Which of 13 crystals of space group P3m1 that contain phosphorus has a lattice parameter a of 4.114 Å, within 0.050 Å? We calculate the lattice parameter a one candidate at a time with PBE in Quantum ESPRESSO. For every candidate, the mean atomic mass is known in advance. The table lists it.

```
candidate,mean atomic mass (u)
Ga8P3N5,45.0
AlB2P2N,20.8
Al5InP3N3,32.1
Al3Ga3Sb5P,77.5
AlGa5P6,46.8
Al3As2P,43.6
Al2GaP2N,33.3
In3Sb2P,103.2
Al3AsPN,33.5
Ga2InAsP2,65.2
B3AsPN,25.4
Ga4AsP3,55.8
In6SbAs4P,95.1
```

Earlier results for crystals of space group P3m1 that contain phosphorus show that those with a higher mean atomic mass mostly have a larger lattice parameter a, and this guides the choice.

The search begins with In3Sb2P. Its lattice parameter a is 4.533 Å. We are above the target and move to a lower mean atomic mass: Al3Ga3Sb5P, at 77.5 u, yields 4.310 Å. The linear estimate through the last two points is a mean atomic mass of 54.9 u. The nearest candidate still open is Ga4AsP3, with 55.8 u. The result is 3.925 Å. A linear estimate from the last two results suggests a mean atomic mass of roughly 66.5 u. The closest remaining candidate is Ga2InAsP2, with 65.2 u, whose calculation yielded 4.058 Å. The search ends without a match. The results so far and the rule that guides the search place the wanted crystal at a mean atomic mass between 65.2 u and 77.5 u, but none of the untried candidates falls in that range. The closest result is that of Ga2InAsP2, at 4.058 Å.